I looked for the biaxial strain in the (0001) plane at which Cs2YAsSe (P-6m2) has a volume per atom of 40.516 Å³, allowing 0.080 Å³ either way, using LDA in GPAW 26.7.0. Runs are possible only at the following settings: -1, 0, +1 and +2 %.

The calculation at 0 %, the first of the series, gave 39.410 Å³. It is known that stretching a crystal usually gives it more volume. As the value was too low, the next run used +1 %, and the result was 39.942 Å³. On a straight line through the two latest runs, the target falls at about +2.1 %. The run at +2 %, the closest available, gave 40.476 Å³. With this result the target is met within the tolerance, after three runs.